At which biaxial strain in the (001) plane does the strain normal to the plane of WSi2 (I4/mmm) reach -0.67 %, within 0.07 %? Calculations with PBEsol in VASP are used to answer this question. Calculations are available only at the following settings: -2, -1, +1 and +2 %.

An initial run is made at -2 %, and it gives 0.78 %. It is well established that a crystal that is stretched in a plane usually gets thinner across it. As the current result was too high, the setting -1 % was the sensible next choice, and it returned 0.37 %. A straight line through the previous two results meets the target at approximately +1.5 %. Running at the nearest available setting, +2 %, gives -0.64 %. The result falls within the tolerance, which concludes the search.